For GaIn3Sb2As2 (Pmm2), the aim is a maximum zone-centre vibration frequency of 320.33 cm⁻¹, within 6.00 cm⁻¹, and the quantity to be varied is the share of In replaced by Al. The calculations were carried out at the PBEsol level in VASP. Calculations are, however, available only at 0, 33.3, 66.7 and 100 %, so the answer must be drawn from these settings alone.

Starting at 66.7 %, one obtains 331.95 cm⁻¹. To learn how the value responds, a second calculation is carried out at 0 %, the first having come out too high. It yields 219.60 cm⁻¹. The target lies between the results at 0 % and 66.7 %, so the next run is at 33.3 %, between the two. It gives 316.69 cm⁻¹. The target of 320.33 cm⁻¹ is thereby met to within the tolerance, and the search stops here.

The calculations just described are summarised, run by run and in the order performed, in the following table.

```
share replaced (%)	max. vibration at Γ (cm⁻¹)
66.7	331.95
0	219.60
33.3	316.69
```